At which biaxial strain in the (001) plane does the mean nearest-neighbour distance of CaSiO3 (cubic perovskite) reach 1.905 Å, within 0.001 Å? Calculations with HSE06 in VASP 6.6.1 answer this. We can run at -2.25, -1.5, -0.75 and 0 %. No other settings are possible.

The search begins with a run at −1.5 %, which gives 1.914 Å. The current value is too high. The next setting follows from physics, because stretching a crystal usually moves its atoms apart. We choose −2.25 %. It yields 1.905 Å. The result lies within the tolerance. No further runs are needed.